Out of 11 crystals that contain titanium, we look for a crystal whose net spin moment per atom comes to 0.40 μB, allowing 0.02 μB. Its net spin moment per atom is computed candidate by candidate with r2SCAN in GPAW.

Each candidate's mean nearest-neighbour distance is available from earlier calculations, and the table that follows sets these values side by side.

| candidate | mean nearest-neighbour distance (Å) |
|---|---|
| TiN (WC type) | 2.1510 |
| TiF2 (fluorite) | 2.2258 |
| TiNbO4 (I-4m2) | 1.9944 |
| TiCo2SnO6 (R3) | 1.9725 |
| Ti2FeCoSb2 (R3m) | 2.5471 |
| Sc3TiO6 (P-62m) | 1.9657 |
| TiCo2Sn (Heusler) | 2.6238 |
| TiTaCoRu (P4mm) | 2.6460 |
| YTiAl2O6 (R3) | 1.9562 |
| MgTi2O4 (spinel) | 1.9816 |
| TiAl3Co3Mo (R-3m) | 2.6190 |

In earlier results for crystals that contain titanium, a larger mean nearest-neighbour distance has mostly been accompanied by a larger net spin moment per atom. We use this trend to decide which of the candidates to examine.

1. The search begins with TiNbO4, which yields 0.12 μB.
2. Being below the target, the result points toward a larger mean nearest-neighbour distance, so we calculate TiF2 (2.2258 Å) and find 0.67 μB.
3. If the last two results are joined by a straight line, the target falls at a mean nearest-neighbour distance of about 2.1122 Å. The nearest candidate still available is TiN, at 2.1510 Å, with a result of 0.39 μB.

Because this result meets the target of 0.40 μB within the tolerance, this crystal is the one the search was after.